# Setting the change in volume per atom of Ti3SbO2 (P-3m1) through the pressure

The target is a change in volume per atom of −3.268 % for Ti3SbO2 (P-3m1), with a tolerance of 0.200 %. The pressure is varied between runs, each calculated with PBEsol in VASP. At settings other than 3, 6, 9 and 12 GPa, no runs could be done.

At 3 GPa, the first calculation yields −1.675 %.

The value from the first run is too high, and that run used the extreme setting. Accordingly, the search continues on the one remaining side with 6 GPa, which gives −3.181 %.

Since this value satisfies the tolerance, the search terminates after two runs.